For Al4Sb3As (P-43m), the share of Al replaced by In is sought at which the band gap equals 0.24 eV to within 0.04 eV. The runs are done with PBEsol in VASP 6.6.1. The available settings are limited to 0, 25, 50 and 100 %.

The first run, at 25 %, gives 0.50 eV. Too high, but the direction is not yet known, so the next run is at 0 %. It gives 0.73 eV.

A linear estimate points to roughly 53 %, so the next run is at the nearest setting, 50 %. It gives 0.22 eV. This meets the target of 0.24 eV within the tolerance, and the search stops after three runs.